### Matching a set Fermi velocity within crystals that contain iodine

For 9 crystals that contain iodine, the question is which one has a Fermi velocity of 1.1 ×10⁵ m/s, give or take 0.1 ×10⁵ m/s. The Fermi velocity of each candidate is calculated in turn with LDA in CP2K 2026.2.

For each candidate, the table gives the mean atomic mass, which is known beforehand.

```
candidate,structure,mean atomic mass (u)
KTiPI,R3m,61.2
CoNiAsI,P3m1,79.9
NiI,rock salt,92.8
MnI2,P4/mmm,102.9
BiI,zinc blende,167.9
CsI3,I4/mmm,128.4
Co2IN,P3m1,64.7
CoNiPI,P3m1,68.9
CuI2,P4/mmm,105.8
```

The choice of candidates follows a pattern seen in earlier results for crystals that contain iodine: a higher mean atomic mass mostly comes with a higher Fermi velocity.

A first calculation for CuI2 yields a Fermi velocity of 5.8 ×10⁵ m/s. That is too high, so a crystal with a lower mean atomic mass comes next: KTiPI, with 61.2 u. It gives 1.1 ×10⁵ m/s. This crystal is the one that was looked for, found after two runs.